We search 16 films with (001) faces for one with an ionisation energy of 6.837 eV within 0.100 eV, calculating the ionisation energy with PBEsol in VASP for one candidate at a time.

For each candidate, the band gap is known from earlier calculations and appears in the table below.

```
candidate       crystal structure                     film  band gap (eV)
SiGeN2O(001)                 P2_1                   14.4 Å           2.76
BaSeS3(001)                P2_1/m                   13.6 Å           1.02
Na2CdSnS4(001)              I-42m                   16.4 Å           0.60
MgF2(001)                    Pa-3                    4.9 Å           5.82
LaTaO4(001)                  C2/m                   14.2 Å           3.47
Na3Li2Cl5(001)                  –  14 Å, Li at the surface           4.86
SnO2(001)                   Fd-3m                    9.0 Å           1.17
NbAlO4(001)                  C2/m                   12.3 Å           3.30
InI(001)                     Cmcm                   11.7 Å           1.44
LuNbO4(001)                  P2/c                    5.2 Å           3.98
HfPbO3(001)                  Pnma                    8.7 Å           1.92
ZrO2(001)                I4_1/amd                   13.3 Å           3.10
NaIO4(001)                 I4_1/a                   11.7 Å           2.01
ZnSn2O5(001)                 Cmcm                   15.4 Å           0.76
OsS2(001)                    Pa-3                    8.4 Å           0.50
CsSrBr3(001)                 Pnma                    8.1 Å           4.17
```

We rely on earlier results for films with (001) faces, in which a larger band gap mostly accompanies a higher ionisation energy, to select among the candidates. Starting with BaSeS3(001), we find an ionisation energy of 4.925 eV. The value falls short of the target, and we choose LuNbO4(001), whose band gap is larger at 3.98 eV. It gives 7.337 eV. The straight line through the last two results meets the target at a band gap of about 3.37 eV, so NbAlO4(001), with 3.30 eV, comes next. It gives 6.900 eV. This crystal therefore matches the target of 6.837 eV, and the search stops after three runs.